### Which of the films that contain germanium comes closest to a target band gap?

We look for a crystal with a band gap of 3.4 eV, give or take 0.1 eV, among 10 films that contain germanium. The calculations use PBE+D3(BJ) in CP2K and are done for one candidate at a time. Earlier calculations give the mean nearest-neighbour distance of each candidate, listed in the table below.

| candidate | crystal structure | film | mean nearest-neighbour distance (Å) |
|---|---|---|---|
| GeO2(0001) | P3_121 | 11.6 Å | 1.75 |
| Ge2Sn2Br(0001) | – | 14 Å, H-capped, Br at the surface | 2.53 |
| Ge3F(111) | – | 10 Å, H-capped, F at the surface | 2.11 |
| Ba2SiGe(010) | – | 8 Å, Si at the surface | 2.96 |
| Ba6SiGe3As2(010) | – | 8 Å, As at the surface | 2.99 |
| Ge3N4(0001) | P6_3/m | 7.8 Å | 1.81 |
| GeSnPbC(11-20) | R3m | 4.1 Å | 2.29 |
| Ge2Sn2F(0001) | – | 14 Å, H-capped, F at the surface | 2.31 |
| Ge3Br(111) | – | 10 Å, H-capped, Br at the surface | 2.40 |
| Ge2Sn2Cl(0001) | – | 14 Å, H-capped, Cl at the surface | 2.47 |

Among films that contain germanium, a larger mean nearest-neighbour distance mostly goes with a smaller band gap, according to earlier results. This helps us choose the next candidate.

Starting with Ge2Sn2Cl(0001), we find a band gap of 0.0 eV. The value falls short, which points to a crystal with a smaller mean nearest-neighbour distance. For GeO2(0001) (mean nearest-neighbour distance 1.75 Å) the calculation yields 3.5 eV. Since this crystal meets the target, the search is finished after two runs.